The task is to find the biaxial strain in the (001) plane at which SrRuO3 (I4/mcm) has a volume per atom of 11.814 Å³, within 0.010 Å³. The calculations are carried out with PBEsol in the unnamed code. Calculations are possible at -1, -0.5, 0, +0.5 and +1 %, but not at any setting in between.

Starting at 0 %, we obtain 11.876 Å³. The current value is too high, and stretching a crystal usually gives it more volume. This points towards -0.5 %, where the result is 11.807 Å³. This meets the target: at -0.5 %, the result is 11.807 Å³. The search took two runs.